# The pressure at which In2Au (antifluorite) reaches the wanted electron mean free path at 300 K

For In2Au (antifluorite), we want an electron mean free path at 300 K of 19.34 nm (within 0.40 nm) and ask which pressure gives it. Calculations with r2SCAN in the unnamed plane-wave code were used to find out. The runs were limited to 0, 2, 4 and 8 GPa, so no other settings were available to us.

The run at 0 GPa comes out at 15.28 nm.

The value from the first run, at the extreme setting, was too low. With only one direction left to go, we moved on to 4 GPa. This run gave 19.15 nm. That lies within the tolerance of the target, so no more runs are needed.